A prescribed uniaxial stress for NbFePb2O6 (P4/mmm) and the strain along [001] under uniaxial stress required to reach it

The aim is to find the strain along [001] under uniaxial stress that brings the uniaxial stress of NbFePb2O6 (P4/mmm) to 1.564 GPa, within 0.300 GPa. This is done by a sequence of calculations with SevenNet-0 in SevenNet. The settings open to calculation are restricted to -2, -1, +1 and +2 %.

A value of -1.701 GPa results from the first run, at -1 %. Because the current result is too low and more stretching needs more tensile stress, the search proceeds to +2 %. The value found there is 3.025 GPa. A linear estimate from the last two runs places the target at about +1.1 %. The run is therefore made at +1 %, the nearest available setting, and yields 1.583 GPa. With this result the target of 1.564 GPa is reached within the tolerance, and the search is ended.